Calculations with PET-MAD-S 1.6 in UPET are used to find the share of Ge replaced by Si that gives HfRhGe (P-62m) a lattice parameter a of 6.50 Å, with a tolerance of 0.01 Å. Runs are available at 0, 33.3, 66.7 and 100 % and at no intermediate or further settings.

The first calculation is done at 0 % and gives 6.58 Å. With the first run at the edge of the range giving too high a value, the search could only move in one direction. 33.3 % was therefore used next and gave 6.54 Å. A linear estimate from the last two results gives about 67 %. The closest setting that can be used is 66.7 %, and it gives 6.52 Å. Continuing in the same direction to 100 % gives 6.46 Å, as the previous step was too short. Since 66.7 % and 100 % are neighbours and their results bracket 6.50 Å without either falling within the tolerance, no setting satisfies the search. The nearest result, 6.52 Å, belongs to 66.7 %. By linear interpolation the target would be reached at about 78 %.